The aim is to find, among 13 single layers that contain bromine, a crystal with an ionisation energy of 6.42 eV, accepted within 0.05 eV. Each candidate is calculated separately with r2SCAN, using VASP. Before these calculations, the structures had been relaxed with a different method, PBEsol.

Previous calculations have determined the band gap of each candidate. These values are collected in the table below.

| candidate | band gap (eV) |
|---|---|
| CdGeBr4Cl2 | 2.22 |
| GeIBr | 2.25 |
| SnBr2 | 2.50 |
| CoNiBr4 | 1.27 |
| CaMg2Br6 | 5.35 |
| HgGeBr6 | 1.79 |
| BiSbBr6 | 2.88 |
| GeBr2 | 2.65 |
| Na2ReI4Br2 | 1.64 |
| NiSnBr4 | 0.95 |
| CrSBr | 1.09 |
| Na2ReBr6 | 1.90 |
| Ge2IBr3 | 2.39 |

Among single layers that contain bromine, a larger band gap has mostly gone with a higher ionisation energy in earlier results. This trend guides the choice of candidates. Starting with NiSnBr4, the calculated ionisation energy is 5.91 eV. Because the value is too low, the search turns to Na2ReBr6, which has a larger band gap (1.90 eV). The calculation gives 6.82 eV. From the last two points, a straight line predicts a band gap of roughly 1.48 eV. The nearest remaining crystal is Na2ReI4Br2, with 1.64 eV. It yields 6.53 eV. The last result exceeds the target, so CoNiBr4 is calculated next, with a smaller band gap of 1.27 eV. It gives 6.39 eV. The search is complete after four runs, because this crystal matches the target within the tolerance.